At what pressure is the density of V3Si (Pm-3n) equal to 5.78 g/cm³, within 0.01 g/cm³? We answer with PBE runs in the unnamed plane-wave code. The available settings are limited to -2, -1, 0, 4.2, 9, 30, 45 and 60 GPa.

At -2 GPa, the first run gives 5.72 g/cm³.
Because pressure raises the density, a result that is too low calls for -1 GPa next. It gives 5.75 g/cm³.
Drawing a straight line through the last two points puts the target near 0.0 GPa. We run the nearest setting, 0 GPa, and get 5.78 g/cm³.
This matches 5.78 g/cm³ within the tolerance, which ends the search.

The following table summarizes every run described above, in order.

| pressure (GPa) | density (g/cm³) |
|---|---|
| -2 | 5.72 |
| -1 | 5.75 |
| 0 | 5.78 |